## Worked example: a target maximum zone-centre phonon frequency without LO shift among crystals of three elements

Among 9 crystals of three elements, we seek a maximum zone-centre phonon frequency without LO shift of 340.94 cm⁻¹, within 30.00 cm⁻¹. Each trial is one SevenNet-l3i5 calculation in SevenNet. From earlier calculations, the candidates have the following values of bulk modulus.

```json
[
  {"candidate": "Al2CuSe4", "structure": "spinel", "bulk modulus (GPa)": 70},
  {"candidate": "MnWB8", "structure": "P2/m", "bulk modulus (GPa)": 244},
  {"candidate": "Y2Sc3N5", "structure": "R-3m", "bulk modulus (GPa)": 175},
  {"candidate": "AlInO3", "structure": "C2/m", "bulk modulus (GPa)": 139},
  {"candidate": "MgBe3O4", "structure": "P3m1", "bulk modulus (GPa)": 171},
  {"candidate": "CdCu2O3", "structure": "P3m1", "bulk modulus (GPa)": 111},
  {"candidate": "Co6Si5Ge", "structure": "Pmm2", "bulk modulus (GPa)": 173},
  {"candidate": "Cu6AuSn", "structure": "P4/mmm", "bulk modulus (GPa)": 132},
  {"candidate": "MnFe5Co", "structure": "Cm", "bulk modulus (GPa)": 160}
]
```

Earlier results for crystals of three elements show bulk modulus and maximum zone-centre phonon frequency without LO shift mostly rising together: a higher bulk modulus, a higher maximum zone-centre phonon frequency without LO shift. The next candidate is chosen accordingly.

The first candidate is MgBe3O4, with a maximum zone-centre phonon frequency without LO shift of 1032.29 cm⁻¹. This is too high, so a crystal with a lower bulk modulus comes next: Al2CuSe4, with a bulk modulus of 70 GPa. It gives 288.55 cm⁻¹. Since the value is too low, CdCu2O3 follows, its bulk modulus being higher at 111 GPa. It yields 448.37 cm⁻¹. The results so far and the rule guiding the search place the bulk modulus of the wanted crystal between 70 GPa and 111 GPa. No untried candidate lies in this range, so the search ends without a match. The closest result was that of Al2CuSe4, at 288.55 cm⁻¹.